### Among crystals that contain magnesium, a crystal with the wanted formation energy

The task is to find, among 11 crystals that contain magnesium, a crystal whose formation energy lies within 0.0900 eV/atom of -2.8633 eV/atom. Candidates are calculated one after the other with LDA in Quantum ESPRESSO. Earlier calculations give the following volume per atom for each of the candidates.

```
candidate            volume per atom (Å³)
CaMg4O5 (Immm)                        9.9
BaMg2SbAs (C2/m)                     28.1
MgCdSe2 (P3m1)                       26.1
MgGa5P4 (R3m)                        20.9
Ba2Mg4SbAs3 (Cm)                     26.9
MgZrO3 (Amm2)                        13.7
Mg2SiGeO6 (R3)                        9.0
Mg4AsCl5 (P-62m)                     23.8
MgTi2PbO6 (I4mm)                     12.2
MgSiN2 (P3m1)                        10.6
MgHF (half-Heusler)                   9.2
```

The search is guided by earlier results for crystals that contain magnesium, in which those with a larger volume per atom mostly also have a higher formation energy.

Starting with Ba2Mg4SbAs3, the calculation gives -0.9295 eV/atom.

This is above the target, and MgTi2PbO6 is chosen next for its smaller volume per atom of 12.2 Å³. It yields -2.8649 eV/atom.

With this, the search has found the crystal it was looking for after two runs.